Finding a chosen minimum direct gap in one of the crystals that contain sulfur

Search over 12 crystals that contain sulfur. Target minimum direct gap: 3.34 eV within 0.10 eV. Each candidate is a separate r2SCAN calculation in VASP 6.6.1. Before these calculations, the geometries were relaxed with PBEsol.

Known mean atomic mass of each candidate:

```
candidate,structure,mean atomic mass (u)
RbYS2,R-3m,60
Zn2TeS,P-4m2,73
NbS2F,Amm2,44
Cu2HgGeS4,I-42m,66
CaSO4,F-43m,23
MgCd4S5,I-4m2,63
CdSnSeS,R3m,86
Mg2Hg2SeS3,P3m1,78
Mg2SeS,R3m,40
SbAsTe2S,Pm,97
InAgTeS,I2_12_12_1,96
Zr2SN2,Immm,49
```

Known trend for crystals that contain sulfur: as mean atomic mass rises, minimum direct gap mostly falls. The choice of candidates follows this. The search starts with SbAsTe2S, which gives 0.28 eV. That is too low. Next comes a crystal with a lower mean atomic mass: RbYS2, at 60 u. It gives 3.35 eV. This is the crystal the search was for. The search ends.